The pressure that gives LaZn2 (P6/mmm) a chosen density of states near the Fermi level

The search varies the pressure until the density of states near the Fermi level of LaZn2 (P6/mmm) matches 0.830 states/eV per atom within 0.006 states/eV per atom, using PBE in FLEUR. The crystal structures come from an earlier relaxation with a different method, PBEsol. Runs are possible at 0, 1, 2, 3 and 4 GPa only.

The search begins at 4 GPa, which yields 0.706 states/eV per atom.

The opening run takes the outermost setting and falls short of the target. No setting lies further out, so the next candidate is 2 GPa. It gives 0.756 states/eV per atom.

The last two runs, joined by a straight line, point to about −1.0 GPa. The search takes 0 GPa, the nearest available, and obtains 0.827 states/eV per atom.

This lies within the tolerance, so the search stops here.